A search through crystals that contain indium for a wanted mean nearest-neighbour distance

In this section I try to find which of 13 crystals that contain indium has a mean nearest-neighbour distance of 2.68 Å to within 0.02 Å, calculating the mean nearest-neighbour distance of one candidate after another with r2SCAN in the unnamed plane-wave code.

For each candidate, the mean atomic mass is already known, as shown in the table below.

```
candidate          mean atomic mass (u)
Ti4In2SiO (P-3m1)                    58
GaIn5N6 (P31m)                       61
In4SbAs3 (Amm2)                     101
In4GeSb2S (I-42m)                   101
LaInPd (P-62m)                      120
InMo3Te3 (P6_3/m)                   112
InS (Pnnm)                           73
AlInAs2 (P-6m2)                      73
Al3InAs2P2 (C2)                      51
In4SbAsP2 (Amm2)                     90
Al3GaInAs5 (R3m)                     64
Al3InP4 (Pmm2)                       40
KIn2TlC2 (P-6m2)                     83
```

Earlier results for crystals that contain indium show that those with a higher mean atomic mass mostly also have a larger mean nearest-neighbour distance, and this trend was used to guide the choice of candidates.

1. The first candidate is GaIn5N6, whose mean nearest-neighbour distance comes out as 2.07 Å.
2. This is too low, so the next candidate should have a higher mean atomic mass: LaInPd, with a mean atomic mass of 120 u, which gives 2.96 Å.
3. The result is too high, which points to a lower mean atomic mass. The next candidate is therefore In4SbAsP2, with a mean atomic mass of 90 u, and it gives 2.61 Å.
4. Since the result is too low, I chose a crystal with a higher mean atomic mass next, namely In4SbAs3 (101 u), and it gives 2.67 Å.

This meets the target of 2.68 Å within the tolerance, so the search ends with this crystal after four runs.